The aim here is to find the pressure that gives Ni3Sn (Fm-3m) a density of 9.63 g/cm³ within 0.04 g/cm³. All calculations were done with MACE-MPA-0 in MACE. Only 0, 4, 8 and 16 GPa can be used as settings.

A first run at 0 GPa results in 9.42 g/cm³.
At this point the result was too low. It is known that pressure raises the density, so the next run used 4 GPa and gave 9.63 g/cm³.
The value is within the tolerance, so the search was complete after two runs.